At which strain along [11-20] under uniaxial stress does the minimum direct gap of InSe (R3m) reach 0.25 eV, within 0.01 eV? Calculations with PBE+D3(BJ) in VASP should answer this. Keep in mind that runs are restricted to -1.6, -0.8, 0, +0.8 and +1.6 %.

At +1.6 %, the result is 0.18 eV.

Too low on the first run, at the edge of the range. Only one direction is left to search. With 0 %, the result is 0.28 eV.

The last two runs, joined by a straight line, point to about +0.48 %. So the next run is at +0.8 %, the nearest setting available, and it gives 0.23 eV.

Between 0 % and +0.8 % there are no other settings, and the target of 0.25 eV lies between their results. Neither result is within the tolerance, so no setting fits. The best we have is +0.8 %, giving 0.23 eV. A linear estimate places the target near +0.48 %.